Task: among 11 sheets that contain tellurium, find one with an interlayer binding energy of 0.27 J/m², within 0.01 J/m². Each candidate is calculated in turn with MACE-MPA-0+D3(BJ) in MACE 0.3.16.

We already have the layer spacing of each candidate from earlier calculations. They are listed below.

| candidate | form | layer spacing (Å) |
|---|---|---|
| Sb2Te3 | turned 180°, Te over Sb | 10.135 |
| Sb2Te2Se | parallel, Te over Se | 10.834 |
| WTeS | turned 180°, S over a hollow | 6.429 |
| BiSbTe2S | parallel, Te over Te | 10.756 |
| WTeSe | turned 180°, Se over a hollow | 6.571 |
| GaInTeSe | parallel, Se over a hollow | 8.546 |
| BiSbTeSe2 | parallel, Se over Se | 10.645 |
| BiSbTe2Se | parallel, Te over Se | 9.966 |
| GaTe | parallel, Te over a hollow | 8.061 |
| BiSbTe3 | parallel, Te over Te | 11.277 |
| ScSbTeSe2 | parallel, Te over Sb | 9.747 |

The rule for sheets that contain tellurium is simple. A larger layer spacing mostly comes with a lower interlayer binding energy. So layer spacing guides the search. Start with BiSbTe2Se. The result is 0.45 J/m². This is too high, so we need a larger layer spacing. BiSbTe3 has 11.277 Å. Its result is 0.27 J/m². This is the crystal we were looking for.